Using PBEsol in VASP, we look for the biaxial strain in the (0001) plane at which CrMo3N4 (P-6m2) reaches a density of 8.80 g/cm³, allowing 0.02 g/cm³ either way. Only a fixed set of settings is available for runs, namely -1.6, -0.8, 0, +0.8 and +1.6 %.

At -1.6 %, the first calculation gives 9.01 g/cm³. We know that stretching a crystal usually lowers its density. With the current value too high, that points toward -0.8 %, which comes out at 8.90 g/cm³. Drawing a straight line through the last two results puts the target near -0.07 %. We run the closest setting, 0 %, and get 8.79 g/cm³. This falls inside the tolerance, so the search is finished.